What biaxial strain in the (010) plane brings the volume per atom of Hf3Ni2Si3 (Cmcm) to 15.15 Å³? We accept anything within 0.02 Å³ and find it with r2SCAN calculations in VASP. Keep in mind that runs are possible only at -0.8, 0, +0.8 and +1.6 %, and at no other setting.

A first run at 0 % gives 15.01 Å³. The value so far is too low. We know that stretching a crystal usually gives it more volume, so the next setting should be on the side this points to. That is +0.8 %, and it gives 15.14 Å³. That falls within the tolerance, so we are done.